## Finding the pressure that gives MgZnO2 (P-4m2) a target volume per atom

This workflow looks for the pressure that brings the volume per atom of MgZnO2 (P-4m2) to 11.45 Å³, with a tolerance of 0.09 Å³. The calculations use PBEsol in Quantum ESPRESSO 7.5. Only the settings 0, 5, 10 and 15 GPa can be computed.

Starting at 0 GPa, the calculation returns 11.82 Å³. The current result is too high. Since pressure lowers the volume per atom, the next setting is chosen on the side that corrects this, which is 5 GPa. It gives 11.41 Å³. This value matches 11.45 Å³ within the tolerance, which ends the search.